# Searching over the share of Sb replaced by Bi for a target lattice parameter a in Sb2S2O (single layer)

We look for the share of Sb replaced by Bi that brings the lattice parameter a of Sb2S2O (single layer) to 4.2053 Å, with a tolerance of 0.0080 Å, using PBEsol calculations in Quantum ESPRESSO. Calculations are possible at 0, 25, 50, 75 and 100 %, but not at any setting in between.

At 0 %, the first calculation gives 4.0493 Å. At the extreme setting the value is too low. With no setting further out to try, the search has to continue on the opposite side, and 25 % is the next candidate. Its result is 4.0775 Å. The direction was right but the step too short, so we continue to 50 %, which gives 4.1195 Å. That moved the value the right way, though not far enough. Going further, to 75 %, gives 4.1613 Å. Not far enough yet, so the next run goes further, to 100 %. The result is 4.2028 Å. This is within the tolerance, so the search stops here.